Which of 12 films that contain scandium has a density of states near the Fermi level of 0.97 states/eV per atom, within 0.03 states/eV per atom? To answer this, we calculate the density of states near the Fermi level of one candidate after another with PBEsol in Quantum ESPRESSO. Earlier work has established the mean nearest-neighbour distance of all candidates. The values are as follows.

```
candidate,crystal structure,film,mean nearest-neighbour distance (Å)
YSc2N3(110),I4/mmm,9.3 Å,2.2052
ScIn3(111),Cu3Au type,5.1 Å,2.9979
ScZr2(111),–,"8 Å, Zr at the surface",3.0985
ScSe(001),rock salt,21.6 Å,2.6578
MgScPd2(111),–,"8 Å, Pd at the surface",2.7303
ScVB2(010),P2_1/m,6.1 Å,1.9919
ScSi(001),Cmcm,7.3 Å,2.5506
SrScSi2Sn2(010),Amm2,8.5 Å,2.8313
ScVSi2Ge2(010),Amm2,3.6 Å,2.4991
ScCd3(0001),P6_3/mmc,12.0 Å,2.9952
ScN(110),rock salt,7.9 Å,2.1433
ScTaN2(11-20),P6_3/mmc,7.6 Å,2.0891
```

For films that contain scandium, earlier results indicate that the density of states near the Fermi level is mostly higher where the mean nearest-neighbour distance is larger. The choice of candidate is guided accordingly.

The first candidate is SrScSi2Sn2(010). Its density of states near the Fermi level comes out as 0.47 states/eV per atom. As the result is too low, we proceed to ScZr2(111), whose mean nearest-neighbour distance of 3.0985 Å is larger. The calculation gives 2.28 states/eV per atom. The last two results suggest, on a straight line, a mean nearest-neighbour distance of about 2.9051 Å. We therefore calculate ScCd3(0001), whose mean nearest-neighbour distance of 2.9952 Å is the closest remaining, and obtain 0.54 states/eV per atom. A straight line through the last two results puts the target at a mean nearest-neighbour distance of about 3.0207 Å. Of the remaining candidates, ScIn3(111) comes nearest (2.9979 Å), and it gives 0.98 states/eV per atom. The result matches the target of 0.97 states/eV per atom within the tolerance, so this is the crystal we were looking for.